The target was an in-plane stress of 1.1 GPa, within 0.2 GPa, for Mg2AsI (R3m), to be reached by choosing the biaxial strain in the (0001) plane. The calculations were done with PET-OMAD-S in UPET. The calculations could be set up only at the following settings: -3, -1.5, +1.5 and +3 %.

A first run was made at +3 %, giving 2.1 GPa. The value so far was too high. Since more stretching needs more tensile stress, the next run used +1.5 %, which gave 1.1 GPa. The result matched the target of 1.1 GPa within the tolerance, and no further runs were made.